**The in-plane Young's modulus of Ga2TeSe (single layer) as the share of Te replaced by S is varied**

Using r2SCAN in GPAW, we searched for the share of Te replaced by S at which Ga2TeSe (single layer) has an in-plane Young's modulus of 83 N/m, within 1 N/m. Only 0, 33.3, 66.7 and 100 % are available as settings for the runs.

At 0 %, the result is 69 N/m. The first run, at one end of the range of settings, gave a value below the target. All remaining settings lay on one side of it. We therefore ran 33.3 % next, which gave 74 N/m. The linear estimate is 93 %. The nearest setting we can use is 100 %. It gives 83 N/m. This is within the tolerance, and the search ends.